**Adjusting pressure to reach a chosen lattice parameter c in Al3B5N8 (Pmm2)**

Task: set the pressure so that the lattice parameter c of Al3B5N8 (Pmm2) is 4.8222 Å, within 0.0009 Å. Method: rev-vdW-DF2. Program: VASP. The choice of setting is limited to 0, 1.5, 3 and 6 GPa.

Run 1 is at 0 GPa. It gives 4.8268 Å. Result so far: too high. From physics, pressure usually shortens the lattice parameters. The search therefore continues with 3 GPa, which gives 4.8173 Å.

A linear estimate from the last two runs gives about 1.5 GPa. The run is made at 1.5 GPa, the nearest setting. Result: 4.8221 Å. This matches 4.8222 Å within the tolerance. The search stops after three runs.